## Searching crystals that contain oxygen for a given band gap

The question is which of 13 crystals that contain oxygen has a band gap of 1.883 eV, within 0.200 eV. The band gap is calculated with r2SCAN+D3(BJ) in VASP, for one candidate at a time. All structures had first been relaxed with PBEsol.

For each candidate, the known mean atomic mass is listed below.

| candidate | structure | mean atomic mass (u) |
|---|---|---|
| InCuO | Cmme | 64.79 |
| InCuH2O2 | C2 | 35.40 |
| Ga2O3 | R-3c | 37.49 |
| KInH2O2 | C2 | 31.32 |
| InGaZnO4 | R3m | 44.85 |
| SiGeAs2O | Cc | 53.31 |
| KMg2BO3F2 | R32 | 20.50 |
| AlGa2InO6 | Cm | 37.72 |
| Mg5ZnO6 | P-3m1 | 23.57 |
| CdO | wurtzite | 64.20 |
| LiAgH2O2 | Pma2 | 24.80 |
| Sn2CO6 | C222 | 38.38 |
| HgSiH2O4 | Pm | 36.84 |

Earlier results for crystals that contain oxygen show that those with a higher mean atomic mass mostly have a smaller band gap. This guides the choice. The first candidate is CdO. Its band gap comes out as 0.151 eV. This is too low. So the next candidate should have a lower mean atomic mass. It is InGaZnO4, with a mean atomic mass of 44.85 u. It gives 1.719 eV. This crystal is the one sought. The search took two runs.